We look for the pressure at which Cr4AlCuS8 (F-43m) has a maximum atomic spin moment of 2.695 μB, within 0.008 μB. All runs use PBEsol in SIESTA. Runs are possible only at 0, 4, 8 and 12 GPa.

The first result, at 12 GPa, is 2.637 μB. Result of the first run: too low, at the end of the range of settings. The search therefore continues on the one remaining side, with 8 GPa, which gives 2.696 μB. The result meets the target of 2.695 μB within tolerance, and the search is complete.